At which thickness of a film with (100) faces does CsSrBr3 (Pnma) attain a mean nearest-neighbour distance of 3.026 Å, within a tolerance of 0.003 Å? Calculations with PBEsol in Quantum ESPRESSO 7.5 are used to answer this. Runs can be carried out at 4.2, 8.4, 12.6 and 16.8 Å only.

A first calculation is carried out at 16.8 Å. It gives 3.075 Å. With the first run placed at the limit of the range and its value above the target, the choice of direction is fixed. The workflow proceeds to 12.6 Å, for which the result is 3.066 Å. The direction of the last step was correct, though the target was not yet reached. A run at 8.4 Å, further along, yields 3.034 Å. The last step went in the right direction but not far enough, so the next run is made further on, at 4.2 Å. It gives 3.025 Å. The result matches the target within the tolerance, and the workflow stops after four runs.